### A target Young's modulus among crystals that contain cadmium

Here's a search through 11 crystals that contain cadmium for a Young's modulus of 23.4 GPa (tolerance 1.0 GPa). Each Young's modulus is a PBE+D3(BJ) calculation in the unnamed code, done one candidate at a time. These are the mean nearest-neighbour distance values from earlier calculations, one per candidate:

| candidate | structure | mean nearest-neighbour distance (Å) |
|---|---|---|
| MgCdPI | P3m1 | 2.5596 |
| ZnCdSn2O6 | R3 | 2.0714 |
| CdBiBrO2 | P2_1/m | 2.2954 |
| Cd3Br2Cl4 | P-1 | 2.6779 |
| Zn3CdSe4 | I-42m | 2.5261 |
| Cd2AsCl | R3m | 2.6151 |
| Cd2PCl | R3m | 2.5377 |
| CaCdBr4 | P2/m | 2.8232 |
| CdSe | wurtzite | 2.6460 |
| CaCdCl4 | P2/m | 2.6757 |
| Cd2Bi2BrClO4 | Pm | 2.2753 |

Among crystals that contain cadmium, the earlier data show mean nearest-neighbour distance and Young's modulus mostly moving in opposite directions: a larger mean nearest-neighbour distance usually means a lower Young's modulus. The choice of candidates follows that.

1. I started with CaCdBr4, which gives 21.6 GPa.
2. The value falls short, so the search moves to a smaller mean nearest-neighbour distance. Cd3Br2Cl4, with 2.6779 Å, comes out at 23.6 GPa.

This crystal fits 23.4 GPa, which means the search is over after two runs.